Which of 11 crystals of space group Pmm2 that contain antimony has a Young's modulus of 66 GPa, within 2 GPa? The Young's modulus is calculated for one candidate at a time, with PET-MAD-S 1.6 in UPET. Listed below, for each candidate, is the mean nearest-neighbour distance as obtained in earlier calculations.

| candidate | mean nearest-neighbour distance (Å) |
|---|---|
| AlBSbAs | 2.283 |
| CuAg5Sb2 | 2.906 |
| Ga4SbAsP2 | 2.428 |
| Al5GaSb5As | 2.606 |
| AlGa3SbP3 | 2.413 |
| Al3GaSb2As2 | 2.533 |
| Al4BiSb3 | 2.688 |
| Al4SbAs3 | 2.491 |
| B4SbAsP2 | 2.032 |
| Mg3SbAs | 2.719 |
| GaIn3Sb3As | 2.714 |

A trend known from earlier results for crystals of space group Pmm2 that contain antimony was used: a larger mean nearest-neighbour distance mostly goes with a lower Young's modulus.

The first candidate is B4SbAsP2, and its Young's modulus comes out as 287 GPa.

A crystal with a larger mean nearest-neighbour distance is required, as the last value is too high. CuAg5Sb2, whose mean nearest-neighbour distance is 2.906 Å, yields 46 GPa.

With the result too low, GaIn3Sb3As is taken next, as its mean nearest-neighbour distance of 2.714 Å is smaller. It gives 61 GPa.

A straight line through the last two results puts the target at a mean nearest-neighbour distance of about 2.650 Å. Of the remaining candidates, Al4BiSb3 comes closest with 2.688 Å, and it gives 67 GPa.

The target of 66 GPa is matched within the tolerance by this crystal, and the search was closed after four runs.